The exercise asked which of 11 selenium-doped crystals had a change in volume per atom of 6.296 %, within 0.200 %. The change in volume per atom was calculated with r2SCAN in the unnamed plane-wave code, one candidate at a time. Each candidate's distance to the site's neighbours had been calculated earlier. The values were as follows.

| candidate | crystal structure | defect | mean distance to neighbours (Å) |
|---|---|---|---|
| In3SbAs2 | Pm | Se-doped, cell of 24 atoms | 2.779 |
| ZnGeP2 | I-42d | Se-doped, cell of 32 atoms | 2.514 |
| ZnCN2 | I-42d | Se-doped, cell of 32 atoms | 1.921 |
| YN | rock salt | Se-doped, cell of 54 atoms | 2.660 |
| Ba2SnO4 | I4/mmm | Se-doped, cell of 35 atoms | 2.492 |
| CdHgS2 | Pna2_1 | Se-doped, cell of 32 atoms | 2.650 |
| MgSiO3 | Pnma | Se-doped, cell of 40 atoms | 2.280 |
| ReB2 | P6_3/mmc | Se-doped, cell of 24 atoms | 2.094 |
| TaGaO4 | P2/c | Se-doped, cell of 24 atoms | 2.393 |
| AlIn5N6 | P3m1 | Se-doped, cell of 36 atoms | 2.588 |
| Ca4In2N | I4_1/amd | Se-doped, cell of 28 atoms | 2.771 |

The choice was guided by earlier results for selenium-doped crystals: among them, a larger distance to the site's neighbours mostly came with a smaller change in volume per atom.

The search started with Se-doped Ba2SnO4. Its change in volume per atom was 5.723 %.

The last value fell short of the target, so Se-doped TaGaO4, with its smaller distance to the site's neighbours of 2.393 Å, was calculated next, giving 6.471 %.

With the value inside the tolerance around the target of 6.296 %, this crystal was the answer, found after two runs.